At which biaxial strain in the (001) plane does the strain normal to the plane of CaTiO3 (I4/mcm) come to -0.699 %, within 0.200 %? This question is addressed by rigid-ion Morse calculations performed with LAMMPS 22 Jul 2025. The search is restricted to the discrete settings -2, -1, +1 and +2 %.

At +2 %, the first run returns -1.592 %. The result to date is too low. It is established that a crystal that is stretched in a plane usually gets thinner across it, so the search continues with +1 %, for which a value of -0.816 % is obtained. This value meets the target within the tolerance, and no further calculations are required.